# Which pressure gives TaSbO5 (Cmcm) the wanted lattice parameter b

We search for the pressure that brings the lattice parameter b of TaSbO5 (Cmcm) to 9.0909 Å, with a tolerance of 0.0200 Å. Each run uses PBE in Quantum ESPRESSO 7.5. The choice of settings is limited to 0, 1.5, 3, 4.5 and 6 GPa.

The search begins at 4.5 GPa, with a result of 8.9873 Å. The value so far is too low. Since pressure usually shortens the lattice parameters, the next run uses 1.5 GPa. It gives 9.2043 Å. The linear estimate from the last two runs is about 3.1 GPa. We use the closest setting, 3 GPa, and get 9.0935 Å. The deviation from the target of 9.0909 Å is within the tolerance, so no further runs are needed.